Adjusting biaxial strain in its plane to reach a target minimum direct gap in InTe (single layer)

A series of PBE calculations in VASP was undertaken to establish the biaxial strain in its plane at which the minimum direct gap of InTe (single layer) lies within 0.030 eV of 1.068 eV. The runs are restricted to -2, -1, 0, +1 and +2 %, and no other settings are available.

The initial run was made at +1 % and produced 1.215 eV. The result lies above the target. Since one run alone does not indicate the direction of change, a further calculation was performed at -1 %. It gave 1.559 eV. A straight line through the last two runs reaches the target at about +1.9 %. The nearest available setting is +2 %, which gave 1.060 eV. The tolerance is met, and the search is accordingly closed.